The task was to find a crystal with a formation energy of -0.2978 eV/atom, within 0.0300 eV/atom, among 14 crystals that contain cobalt. Calculations used PBEsol in GPAW, one crystal after another. The mean nearest-neighbour distance of every candidate was already known from earlier calculations. Here they are.

```
candidate	mean nearest-neighbour distance (Å)
CoW (CsCl type)	2.5702
MgCo3C (Pm-3m)	2.0245
Co3Pd (Cmmm)	2.5426
Nb2CoO6 (P4_2/mnm)	1.9836
Co3RuSi8 (Cmmm)	2.3110
Fe3CoNiPt (P4mm)	2.4823
Fe2CoPd (Cmcm)	2.4395
Al5CoNi (Cm)	2.5040
CoAgO4 (Amm2)	1.9273
Co2RuSi6 (I4/mmm)	2.3159
NbCo3Cu3Os (P-4m2)	2.5528
FeCoSn2 (P6/mmm)	2.5813
CoRuSiGe (P4mm)	2.3681
Ta4Co7Ge6 (Im-3m)	2.4632
```

For crystals that contain cobalt, earlier data linked mean nearest-neighbour distance and formation energy. A larger mean nearest-neighbour distance mostly came with a higher formation energy. That guided which candidate we tried. First came Fe2CoPd. Its formation energy was 0.0650 eV/atom. Above the target. A crystal with a smaller mean nearest-neighbour distance was needed. We took Co3RuSi8 (2.3110 Å), which gave -0.4886 eV/atom. A linear estimate placed the target at a mean nearest-neighbour distance of about 2.3553 Å. Among the remaining crystals, CoRuSiGe was closest at 2.3681 Å. It came out at -0.2606 eV/atom. A straight line through the last two results put the target at a mean nearest-neighbour distance of about 2.3588 Å. Of the crystals left, Co2RuSi6 came nearest, with 2.3159 Å. It gave -0.4773 eV/atom. The target window for mean nearest-neighbour distance was set at 2.3159 Å to 2.3681 Å. It followed from the earlier results and the rule that guided the search. No candidate left untried had a mean nearest-neighbour distance inside it. The nearest value was CoRuSiGe's, -0.2606 eV/atom. The search ended there.